### Finding the biaxial strain in the (001) plane that gives ScZn2CuSe4 (I-42m) a chosen volume per atom

We want the volume per atom of ScZn2CuSe4 (I-42m) at 22.532 Å³, within 0.020 Å³. Calculations with PET-OMAD-S in UPET 0.3.1 tell us which biaxial strain in the (001) plane achieves this. Here the calculation accepts only a few settings, namely -3, -2, -1 and 0 %.

The first run, at 0 %, gives 23.006 Å³. The value so far is too high. Since stretching a crystal usually gives it more volume, we move to −1 %, which gives 22.858 Å³.

We fit a straight line to the last two runs and read off about −3.2 %. The run at −3 %, nearest to that, gives 22.523 Å³. That value lies close enough to the target, 22.532 Å³, and we stop after three runs.